In this example we ask at which pressure the volume per atom of SiGe (C2/c) reaches 21.225 Å³, within 0.020 Å³. We answer the question with calculations using r2SCAN in GPAW. In the present case, a calculation can be run at 0, 0.5, 1, 1.5 and 2 GPa only.

The first run, at 0 GPa, gives 21.465 Å³. The current value is too high. From physics we expect the following: pressure lowers the volume per atom. Following this, we continue with 1 GPa and obtain 21.219 Å³. With this result the target is met within the tolerance. In total the search required two runs. If we interpolate between the results, we find that exactly 21.225 Å³ would be obtained at approximately 0.976 GPa.